Finding the biaxial strain in its plane that gives SnSb2Te4 (single layer) a chosen ionisation energy

At what biaxial strain in its plane does the ionisation energy of SnSb2Te4 (single layer) reach 4.724 eV, to within 0.020 eV? We answer this with calculations using PBEsol in VASP 6.6.1. The choice is restricted to -1, 0, +1 and +2 %, since these are the only settings at which a run can be made.

Starting at 0 %, we find 4.859 eV.

We are above the target, and one run cannot show the way. A second run, at -1 %, gives 4.724 eV.

This is within the tolerance, and the search ends here after two runs.